At which pressure does the lattice parameter a of Re (hcp) come to 2.7564 Å, within 0.0009 Å? We find out with EAM in LAMMPS. Our data set gives results at 0, 2, 4, 6 and 8 GPa only.

We begin with 0 GPa. This gives 2.7610 Å. Our current result is too high. Because pressure usually shortens the lattice parameters, we choose 4 GPa next. That run gives 2.7515 Å. A straight line through the last two runs reaches the target at about 1.9 GPa. The nearest available setting is 2 GPa. It gives 2.7562 Å. This is close enough. We end the search here.

The table lists every run above in the order it was made.

```
pressure (GPa),a (Å)
0,2.7610
4,2.7515
2,2.7562
```